Calculations at the r2SCAN level in VASP are used here to find at which biaxial strain in the (100) plane the strain normal to the plane of LiSc2Ga2 (P4/mbm) equals -2.2 %, within 0.2 %. The available settings are -2.4, -1.2, +1.2 and +2.4 %, and runs at settings in between are not possible.

Starting at -1.2 %, the calculation gives 1.1 %. So far the result is too high. It is known that a crystal that is stretched in a plane usually gets thinner across it. Following this, the search moves to +1.2 % and obtains -1.1 %. Following a linear estimate from the last two results, the target lies near +2.4 %, so the next run is at +2.4 %. It gives -2.3 %. Here the result falls within the tolerance around the target -2.2 %, and the search ends.